## Finding a target density among crystals that contain calcium

This page records a search among 12 crystals that contain calcium for a density of 7.658 g/cm³, within 0.200 g/cm³. Each candidate is calculated in turn with r2SCAN in VASP. The table below gives the known mean atomic mass of every candidate.

| candidate | mean atomic mass (u) |
|---|---|
| CaMgMo2N6 (Cm) | 34.03 |
| CaHf2PbO6 (I-42m) | 70.03 |
| Ca3Ag3SbP2 (P-6) | 69.73 |
| CaZnO2 (I4_1/amd) | 34.36 |
| Sr2CaBi2 (P-3m1) | 126.66 |
| CaLiN (Pnma) | 20.34 |
| Ca2HfTiO6 (P4/mmm) | 40.25 |
| CaMoO3 (cubic perovskite) | 36.80 |
| SrCaNi8Sn4 (I422) | 76.58 |
| CaTeO4 (I4_1/a) | 38.61 |
| CaSiO3 (R-3c) | 23.23 |
| Ca5Mg3C16 (Fmmm) | 19.40 |

Earlier results for crystals that contain calcium show that those with a higher mean atomic mass mostly have a higher density. This was used to guide the choice of candidates.

1. The search is started with Ca5Mg3C16. Its density is found to be 2.057 g/cm³.
2. The result is below the target. SrCaNi8Sn4, whose mean atomic mass is higher (76.58 u), is calculated next, and 7.646 g/cm³ is obtained.

With this, the sought crystal is found, and no further candidates were calculated.